My aim was to find a crystal among 15 crystals that contain scandium with a volume per atom of 10.791 Å³, allowing a deviation of 0.400 Å³. Each candidate was calculated separately with r2SCAN in VASP 6.6.1.

The candidates and their known mean atomic mass are given in the following table.

| candidate | mean atomic mass (u) |
|---|---|
| Sc3InN4 (C2/c) | 38 |
| LaSc2BiO6 (P4/mmm) | 53 |
| Sc2GeS4 (Cmme) | 42 |
| Sc2HfNbAg4 (Pmm2) | 99 |
| YScO3 (R-3) | 36 |
| LuScS3 (Pnma) | 63 |
| ScAlSiO (R-3m) | 29 |
| KScPb2O6 (Amm2) | 59 |
| Y3ScO6 (P3m1) | 41 |
| ScInN2 (R3m) | 47 |
| Sc3Al3In2N8 (Cm) | 35 |
| Sc2SeO2 (I4/mmm) | 40 |
| Sc5AlN6 (C2/m) | 28 |
| ScRuGe (P-62m) | 73 |
| ScB2C2 (P4/mbm) | 18 |

For crystals that contain scandium, earlier results suggest that the volume per atom is mostly larger when the mean atomic mass is higher. I used this rule to pick candidates.

I began the search with ScAlSiO and obtained 15.982 Å³.

To bring the result down, I went to ScB2C2, which has a lower mean atomic mass (18 u). Its result was 9.108 Å³.

A linear estimate from the last two results pointed to a mean atomic mass of about 21 u. I picked Sc5AlN6, with 28 u, as the closest remaining crystal and obtained 10.965 Å³.

I took this crystal as the answer, having made three runs.